A Fermi velocity of 3.1 ×10⁵ m/s, to within 0.2 ×10⁵ m/s, is wanted from among 11 crystals of the CsCl type. The Fermi velocity is worked out in Elk 10.4.9 with WC, one crystal at a time. Crystal structures were relaxed with PBE before these calculations.

Known in advance for every candidate is its mean atomic mass, given here.

```
candidate  mean atomic mass (u)
SrCd                        100
AlFe                         41
GaTe                         99
VFe                          53
PbTe                        167
VRu                          76
TiPt                        121
LiAu                        102
HgTe                        164
SrTl                        146
ZrHf                        135
```

For crystals of the CsCl type, earlier results link a higher mean atomic mass with a higher Fermi velocity in most cases. That trend steers the choice of candidate.

The first candidate is TiPt, with a Fermi velocity of 3.9 ×10⁵ m/s. Too high. The next candidate should have a lower mean atomic mass, so LiAu (102 u) is tried. It gives 11.1 ×10⁵ m/s. This breaks the rule of thumb, as LiAu lies further from the target. Mean atomic mass is not everything, so the search carries on. Since the value is too high, AlFe is chosen for its lower mean atomic mass of 41 u. Its result is 3.1 ×10⁵ m/s. This is the crystal in question, and the search ends.